The question was at which biaxial strain in the (0001) plane the volume per atom of Na2LiSbO4 (P-6m2) reaches 12.972 Å³, within 0.010 Å³. I answered it with PBEsol calculations in VASP 6.6.1. Runs are possible at -1, -0.5, 0, +0.5 and +1 % and at no setting in between.

The run at +1 % came first, with 13.110 Å³. With the current value too high, and given that stretching a crystal usually gives it more volume, the sensible next step was 0 %. It produced 12.968 Å³. This lands close enough to the target of 12.972 Å³, and the search ended after two runs. Interpolating between the runs, exactly 12.972 Å³ would be reached at about +0.028 %.